Take HfMoO5 (Pm). We change its strain along [100] under uniaxial stress until the uniaxial stress is -3.938 GPa, within 0.300 GPa. The calculations are PBE, done in VASP 6.6.1. There are runs at -3, -1.5, +1.5 and +3 %. Those are the only settings we can use.

First try: -1.5 %. That gives -1.932 GPa.

Right now we are too high. From physics, more stretching needs more tensile stress. So the next run should use -3 %. That run gives -4.073 GPa.

That is close enough to the target. The search took two runs.

An interpolation between the runs puts exactly -3.938 GPa at roughly -2.91 %.